**Tuning the band gap of Si3Ge4Sn (I-42m) by varying the shear strain between [001] and [110]**

For Si3Ge4Sn (I-42m), find the shear strain between [001] and [110] that gives a band gap of 0.205 eV, within 0.010 eV. Method PBEsol, program unnamed. Choice of setting is restricted to 0, +1.2, +2.4 and +3.6 %.

Run 1, at +1.2 %, gives 0.395 eV.

Above target, direction unknown. Second run at +2.4 %: 0.305 eV.

The last two points, joined by a straight line, give about +3.7 %. Closest available is +3.6 %, giving 0.199 eV.

This lies within tolerance. No further runs are needed.